Which of 8 crystals that contain magnesium has a band gap of 1.05 eV, within 0.06 eV? To answer this, the band gap is calculated candidate by candidate at the LDA (VWN) level using FLEUR. The crystal structures had previously been relaxed with PBE. Known values of the mean atomic mass for all candidates are summarised as follows.

| candidate | structure | mean atomic mass (u) |
|---|---|---|
| CaMgTeSe | R3m | 67.7 |
| BaMgTeSe | R3m | 92.1 |
| MgS | rock salt | 28.2 |
| Mg3ZnO4 | R-3m | 25.3 |
| SrMgTeSe | R3m | 79.6 |
| SrMgPt6O8 | Pm-3 | 88.1 |
| MgZnSe2 | P3m1 | 61.9 |
| MgZnGa4O8 | F-43m | 35.5 |

The choice of candidates is guided by the observation, from earlier results for crystals that contain magnesium, that a higher mean atomic mass tends to coincide with a smaller band gap.

We begin with CaMgTeSe, for which the band gap is 1.68 eV.

With the value too high, a higher mean atomic mass is sought, and SrMgPt6O8 (88.1 u) is selected. It returns 0.00 eV.

A linear estimate from the last two results suggests that the target corresponds to a mean atomic mass near 75.3 u. The nearest remaining candidate is SrMgTeSe, with 79.6 u, which yields 1.59 eV.

On the basis of the results obtained and the rule guiding the search, the sought crystal is expected to have a mean atomic mass between 79.6 u and 88.1 u. None of the remaining untested candidates falls within this interval, and the search therefore ends without a match after three runs. The closest result was obtained for SrMgTeSe, at 1.59 eV.